Matching a target change in volume per atom within sulfur-doped crystals

This entry records a search among 12 sulfur-doped crystals for a change in volume per atom of 2.92 %, within 0.20 %. I run r2SCAN in the unnamed code for one candidate at a time.

For reference, here is the distance to the site's neighbours of every candidate from earlier calculations.

| candidate | crystal structure | defect | mean distance to neighbours (Å) |
|---|---|---|---|
| Ba2LaRuO6 | P-1 | S-doped, cell of 40 atoms | 2.31 |
| MgSnAsP | I2_12_12_1 | S-doped, cell of 32 atoms | 2.59 |
| Zr8CN7 | C2/m | S-doped, cell of 32 atoms | 2.50 |
| ZnAl2O4 | spinel | S-doped, cell of 28 atoms | 2.22 |
| MnCN2 | R-3m | S-doped, cell of 32 atoms | 1.59 |
| CdCuAgSnSe4 | I-4 | S-doped, cell of 40 atoms | 2.46 |
| TaBiO4 | P-1 | S-doped, cell of 24 atoms | 2.45 |
| In2AsP | R3m | S-doped, cell of 28 atoms | 2.65 |
| LaCuO3 | R-3c | S-doped, cell of 40 atoms | 2.13 |
| Ga2In2AsP3 | Cmm2 | S-doped, cell of 32 atoms | 2.55 |
| Hf3Nb2C5 | R-3m | S-doped, cell of 30 atoms | 2.51 |
| In2Ge2O7 | Fd-3m | S-doped, cell of 44 atoms | 2.24 |

The choice is guided by earlier results for sulfur-doped crystals, where a larger distance to the site's neighbours has mostly come with a smaller change in volume per atom. Starting with S-doped MgSnAsP, I obtain a change in volume per atom of −0.22 %. The result is too low. Next is S-doped LaCuO3, whose distance to the site's neighbours is smaller at 2.13 Å, and it gives 3.18 %. Going by a straight line through the last two results, the target lies near a distance to the site's neighbours of 2.17 Å. The closest remaining candidate is S-doped ZnAl2O4, at 2.22 Å, which gives 4.67 %. With S-doped ZnAl2O4 the value went the wrong way, contrary to the rule of thumb. The distance to the site's neighbours alone does not decide it, and I go on. To bring the value down I go to a larger distance to the site's neighbours: S-doped Zr8CN7 at 2.50 Å gives 3.00 %. That matches the target of 2.92 %, so the search ends here after four runs.